Goal: among 15 crystals that contain sulfur, find one with a density of states near the Fermi level of 0.177 states/eV per atom, within 0.020 states/eV per atom. Density of states near the Fermi level is calculated one candidate at a time with r2SCAN in the unnamed code. These calculations start from structures relaxed with PBEsol.

Known mean atomic mass for each candidate:

| candidate | structure | mean atomic mass (u) |
|---|---|---|
| GdS | rock salt | 94.7 |
| NbSbS4 | Cmmm | 57.2 |
| In2Co3S2 | R-3m | 67.2 |
| Hf3As2S3 | P-62m | 97.7 |
| MnCoCS | Pmn2_1 | 39.5 |
| Hf2TiS6 | Immm | 66.4 |
| Pd4S | P-42_1c | 91.5 |
| ZnCoPb2S4 | P4/mmm | 83.4 |
| RbS2 | I4/mmm | 49.9 |
| Na2VCS | P-6m2 | 28.2 |
| Zn2SeS | R-3m | 60.4 |
| VTl2CS | P-6m2 | 100.8 |
| TaVS5 | Pm | 56.0 |
| CuS | NiAs type | 47.8 |
| Zr2CS | P6_3/mmc | 56.6 |

For crystals that contain sulfur, a higher mean atomic mass has mostly gone with a lower density of states near the Fermi level in earlier results. That trend steers the selection. First candidate: NbSbS4. Density of states near the Fermi level: 0.256 states/eV per atom. This is too high, so a crystal with a higher mean atomic mass comes next: Hf2TiS6, whose mean atomic mass is 66.4 u. It gives 0.365 states/eV per atom. Hf2TiS6 moves away from the target despite its mean atomic mass. The rule of thumb is only rough. Result too high. Next candidate Pd4S, mean atomic mass 91.5 u, higher than before. Result 0.476 states/eV per atom. The result for Pd4S moved away from the target, against the rule of thumb. Mean atomic mass is not all that counts. Result too high. Next candidate VTl2CS, mean atomic mass 100.8 u, higher than before. Result 0.167 states/eV per atom. The result is close enough to 0.177 states/eV per atom, so this crystal is the one. Search finished.